Co2Ag (I4/mmm): net spin moment per atom as controlled by thickness of a film with (110) faces

The question addressed here is what thickness of a film with (110) faces gives Co2Ag (I4/mmm) a net spin moment per atom of 1.142 μB, to within 0.007 μB. Each step is a calculation with PBEsol, carried out in VASP 6.6.1. The available settings are limited to 3.8, 5.7, 7.5 and 9.4 Å.

At 5.7 Å, the starting point, the result is 1.189 μB. As the result exceeds the target and one run cannot indicate the way to go, a further calculation is done at 7.5 Å, with a result of 1.138 μB. That lies close enough to 1.142 μB, and the search stops after two runs.